Setting share of Zn replaced by Cd so that Zn5Te2Se2S (Cm) has the wanted Poisson's ratio

The aim is to find the share of Zn replaced by Cd at which Zn5Te2Se2S (Cm) has a Poisson's ratio of 0.3090, to within 0.0050. The runs use PET-OMat-S in UPET 0.3.1. The settings available for the runs are 0, 20, 60, 80 and 100 %, and no others.

The first run, at 80 %, gives 0.3284. That is too high. One run does not show which way to go, so a second run follows at 60 %. It gives 0.3222. Following a straight line through the two latest results, the target should lie near 17 %. The run at 20 %, the nearest setting, gives 0.2980. Neither 20 % nor 60 % gives a result within the tolerance, although the target of 0.3090 lies between them and they are neighbours. The better of the two is 20 % with 0.2980. A straight line through both results crosses the target near 38 %.